### Finding the share of Te replaced by Se that gives Sb2Te3 (R-3m) the wanted lattice parameter b

This part concerns Sb2Te3 (R-3m). Using r2SCAN+D3(BJ) calculations in VASP 6.6.1, I search for the share of Te replaced by Se at which its lattice parameter b is 4.20 Å, give or take 0.01 Å. My runs are restricted to 0, 33.3, 66.7, 83.3 and 100 %.

I started at 83.3 %, which gives 4.07 Å.

The result lies below the target. To find out which way to go, I added a run at 33.3 %, with a result of 4.20 Å.

This meets the target within the tolerance, so I concluded the search after two runs.